# Finding the biaxial strain in the (100) plane that gives CaSO4 (Cmcm) a desired mean nearest-neighbour distance

This section seeks the biaxial strain in the (100) plane at which CaSO4 (Cmcm) attains a mean nearest-neighbour distance of 1.636 Å, to within 0.001 Å, using PET-OMAD-S as implemented in UPET. Calculations are available only at -0.5, 0, +0.5 and +1 %, so the answer can be given only in terms of these settings.

The first setting tried is 0 %, which gives 1.630 Å. The value obtained so far is too low, and since stretching a crystal usually moves its atoms apart, the next run was placed at +0.5 %, which gave 1.633 Å. A linear estimate from the two latest runs gives about +1.00 % for the target, and the nearest available setting, +1 %, produces 1.636 Å. Since this agrees with the target of 1.636 Å within the tolerance, no further runs are needed.